Among 13 crystals of space group I2_12_12_1, we look for a lattice parameter b of 5.76 Å, give or take 0.03 Å. The candidates are calculated one after another using PET-MAD-S 1.6 in UPET. The table below gives the known mean atomic mass of each candidate.

| candidate | mean atomic mass (u) |
|---|---|
| SbNO | 51 |
| BeSnTeC | 67 |
| ZnSnSbAs | 95 |
| AlGaSbAs | 73 |
| InAgTeS | 96 |
| SiGe2Sn | 73 |
| LiGaAsCl | 47 |
| ScAlGa2P4 | 42 |
| LaTiNO2 | 47 |
| AlAuSeS | 84 |
| CdSnBiSb | 140 |
| ZnSnAsP | 72 |
| Zn3Sn2PbAs5P | 87 |

For crystals of space group I2_12_12_1, earlier results suggest a simple guide: a higher mean atomic mass usually comes with a larger lattice parameter b.

For AlAuSeS, the first candidate, we obtain 5.87 Å. Too high. We move to AlGaSbAs, whose mean atomic mass is lower at 73 u, and get 5.92 Å. The rule of thumb does not hold for AlGaSbAs, whose result moved away from the target. Other factors besides the mean atomic mass matter, so we carry on. Since the result is above the target, we pick a crystal with a lower mean atomic mass, namely BeSnTeC (67 u). It gives 5.24 Å. A straight line through the last two results puts the target at a mean atomic mass of about 72 u. Of the crystals left, ZnSnAsP comes nearest, at 72 u, and gives 5.77 Å. This is close enough, so the search ends with this crystal after four runs.